Calculations with PET-OMat-S in UPET 0.3.1 serve to locate the share of C replaced by Ge at which C (diamond) reaches a mean nearest-neighbour distance of 1.6406 Å, within 0.0400 Å. The available settings were limited to 0, 25, 62.5, 87.5 and 100 %.

The first run, at 62.5 %, gives 2.0998 Å. Since the value is above the target and a single run gives no direction, a second run follows at 25 %, giving 1.7309 Å.

The last step went the right way but not far enough, so the next run is at 0 %, further on. It gives 1.5475 Å. Since the target of 1.6406 Å falls between the results for 0 % and 25 %, and no setting lies between these two, no run can meet the tolerance. Setting 25 % gives the closest value, 1.7309 Å. Interpolating linearly, the target would be reached at about 13 %.